# Finding the strain along [11-20] under uniaxial stress that gives PtSn (NiAs type) a target transverse strain

Calculations with PBEsol in SIESTA are used to find out at which strain along [11-20] under uniaxial stress the transverse strain of PtSn (NiAs type) equals 0.9 %, to within 0.1 %. Calculations are possible at -2, -1, +1 and +2 %. Settings in between these values are not covered.

At +1 %, the first calculation gives -0.4 %. The next setting follows from the fact that a crystal that is stretched in one direction usually shrinks across it. Since the value so far is too low, the run is made at -2 %, and the result is 0.9 %. This value matches 0.9 % within the tolerance, which ends the search.